## Search over biaxial strain in the (0001) plane for a set in-plane stress of Li2ZnCdP2 (R3m)

Target: an in-plane stress of 1.410 GPa for Li2ZnCdP2 (R3m), within 0.300 GPa. To get there, the biaxial strain in the (0001) plane is changed and each run is calculated in VASP 6.6.1 with PBEsol. The available settings are -2, -1, +1 and +2 %, and no others can be run.

Beginning with -2 %, the value comes out at -3.115 GPa. Current value too low. As more stretching needs more tensile stress, +1 % is the setting to try now. It gives 1.365 GPa. This meets the target of 1.410 GPa. Search ends.